Calculations with r2SCAN in the unnamed code are used to find the biaxial strain in the (0001) plane at which the birefringence of GeC (P3m1) equals 0.13 to within 0.01. Only -4.5, -3, -1.5 and 0 % are available as settings for the runs.

At 0 %, the first calculation yields 0.04.

With -3 %, the next run gives 0.13. This follows from the first run, which used the outermost setting and returned a value that was too low, so only one side of the range was left to search.

This is within tolerance of the target, and the search ends.